Target: a mean nearest-neighbour distance of 2.8199 Å for Sc2Al3Pd3 (P-4m2), within 0.0030 Å, reached by adjusting the biaxial strain in the (001) plane. Each run is a PBEsol calculation in VASP. Runs are restricted to the settings 0, +0.75, +1.5 and +2.25 %.

The first run is made at 0 %. Result: 2.7692 Å. The value so far is too low. Since stretching a crystal usually moves its atoms apart, +1.5 % was run next. It gave 2.8111 Å.

The step went the right way and fell short, so +2.25 % is tried next. It gives 2.8268 Å. The search ends without a match. Between +1.5 % and +2.25 %, which are adjacent settings, the target of 2.8199 Å is crossed, but neither result is within the tolerance. Closest: +2.25 %, giving 2.8268 Å. By linear interpolation, the target would be reached at about +1.92 %.